For MgGeN2 (P3m1), we vary the thickness of a film with (11-20) faces and calculate the surface energy with SevenNet-l3i5+D3(BJ) in SevenNet until it meets 1.412 J/m², within 0.009 J/m². Only the settings 4.8, 6.4, 8 and 9.6 Å are available for runs.

We start at 8 Å and obtain 1.457 J/m².

This is too high, and one run does not show which way to move, so the second run goes to 4.8 Å. It gives 1.590 J/m².

The last step went the wrong way, so the next run moves to the other side, to 9.6 Å. It gives 1.413 J/m².

The result matches the target of 1.412 J/m² within the tolerance, and the search stops after three runs.